The band gap of 10 crystals that contain tellurium is calculated one candidate after another with r2SCAN in the unnamed plane-wave code, until one is within 0.07 eV of 2.00 eV.

Values of the mean nearest-neighbour distance from earlier calculations are available for the candidates and are summarised below.

```
candidate     structure  mean nearest-neighbour distance (Å)
ZnBeTeSe         P222_1                                 2.38
ZnTe        zinc blende                                 2.65
SnPb4TeSe4          R3m                                 3.08
Cd3HgTe4          P-43m                                 2.84
KLuTe2             R-3m                                 3.16
Pb6Te3SeS2         Pmmm                                 3.14
ZnTe           wurtzite                                 2.65
CdTe        zinc blende                                 2.84
Pb4TeSO10            Cm                                 1.89
HgCdTe2           P-4m2                                 2.84
```

Earlier results for crystals that contain tellurium show that those with a larger mean nearest-neighbour distance mostly have a smaller band gap. This was used to guide the choice. SnPb4TeSe4 is calculated first. Its band gap is 0.53 eV. Too low a value calls for a smaller mean nearest-neighbour distance. The next candidate, ZnBeTeSe with 2.38 Å, gives 2.04 eV. This is the crystal being searched for, and the search ends after two runs.